Sequential r2SCAN0 calculations in VASP 6.6.1 are used to identify, among 10 crystals that contain tellurium, a crystal with a minimum direct gap of 3.74 eV within 0.10 eV. Structural relaxation was performed with r2SCAN before the property calculations.

The mean atomic mass of each candidate is known beforehand and listed below.

```
candidate     structure  mean atomic mass (u)
Hg5TeS4           I-4m2                125.88
GaBiTeS2           Imm2                 94.08
MgTe        zinc blende                 75.95
GaSbTeS2           Imm2                 76.64
Li2HgSiTe4        I-42m                 94.12
MgTe          NiAs type                 75.95
ZnTe           wurtzite                 96.49
Rb2TeBr6          Fm-3m                 86.44
MgTe           wurtzite                 75.95
Zn4Te2SeS         P-42m                 78.47
```

Earlier results for crystals that contain tellurium show that a higher mean atomic mass mostly accompanies a smaller minimum direct gap. This trend guides the choice of candidates.

The first calculation, for ZnTe, yields 3.26 eV. The last value lies below the target. Moving to a lower mean atomic mass, GaBiTeS2 (94.08 u) is calculated, and 2.81 eV is obtained. For GaBiTeS2, the deviation from the target increased against expectation. Mean atomic mass alone does not determine the outcome. To bring the value up, the next candidate should have a lower mean atomic mass. The choice is Rb2TeBr6, at 86.44 u, which gives 3.74 eV. This is the crystal that was sought, and the search ends.